The aim is to find the strain along [0001] under uniaxial stress for which SiC (R3m) has a uniaxial stress of 5.708 GPa, with a tolerance of 1.000 GPa. Each run is a calculation with r2SCAN in the unnamed plane-wave code. Results can be looked up for the settings -2, -1, +1 and +2 %, but not for any intermediate setting.

The first run, at +2 %, gives 10.873 GPa. We know that more stretching needs more tensile stress. With the value too high, the next run uses -1 % and gives -5.768 GPa. The last two runs, joined by a straight line, point to about +1.1 %. The nearest available setting is +1 %. It gives 5.561 GPa. This meets the target within the tolerance. In total the search took three runs.